This search looks for the pressure at which the lattice parameter a of TaPbSe2 (P-6m2) equals 3.406 Å within 0.003 Å. Each run is a PBEsol calculation in VASP 6.6.1. Only the following settings can be used for a run: 0, 1, 2, 3 and 4 GPa.

The first run, at 0 GPa, gives 3.422 Å. The value so far is too high. Since pressure usually shortens the lattice parameters, I moved to 1 GPa, which gave 3.406 Å. This result is close enough to the target of 3.406 Å, and I end the search after two runs.